Tuning the volume per atom of Cd2SeS (R3m) through the biaxial strain in the (0001) plane

Our aim is a volume per atom of 27.37 Å³ for Cd2SeS (R3m), within 0.04 Å³, by choosing the biaxial strain in the (0001) plane. We find the right setting through PBEsol calculations done with VASP. Only the following settings can be computed: 0, +1, +2 and +3 %.

A first run at 0 % gives a value of 26.48 Å³. The result is too low. Physics helps with the next choice here: stretching a crystal usually gives it more volume. Following this, we move to +1 %, which gives 26.77 Å³. By a linear estimate through the last two runs, the target lies near +3.1 %. The run at +3 %, the nearest available setting, gives 27.35 Å³. With this, the target of 27.37 Å³ is met within the tolerance, and we stop.

To close, the runs are set out below in the sequence in which they were done.

| strain (%) | volume per atom (Å³) |
|---|---|
| 0 | 26.48 |
| 1 | 26.77 |
| 3 | 27.35 |